Among 11 crystals of space group P-3m1, we look for a shear modulus of 179.8 GPa within 4.0 GPa, calculating one candidate after another with PET-OMat-S in UPET.

Below is the mean nearest-neighbour distance of each candidate, as obtained in earlier calculations.

```
candidate	mean nearest-neighbour distance (Å)
RuMo5N6	2.1595
Y2O3	2.2797
MnFeSe2	2.4961
BaSrIn4As4	2.8587
BaSrIn4P4	2.7669
BaSrIn4Sb4	3.0060
SnPb2S3	2.9630
YAl2SiGe	2.6070
SrCaCu2Sb2	2.8450
Zr2RuN3	2.2198
Fe5NiTe6	2.5640
```

Among crystals of space group P-3m1, a larger mean nearest-neighbour distance has mostly gone with a lower shear modulus in earlier results, and the search uses this as a guide. The first result, for BaSrIn4As4, is 27.2 GPa. The value is short of the target, so we pick RuMo5N6, whose mean nearest-neighbour distance is smaller at 2.1595 Å. The calculation gives 179.2 GPa. This is within the tolerance, so this crystal is the one sought.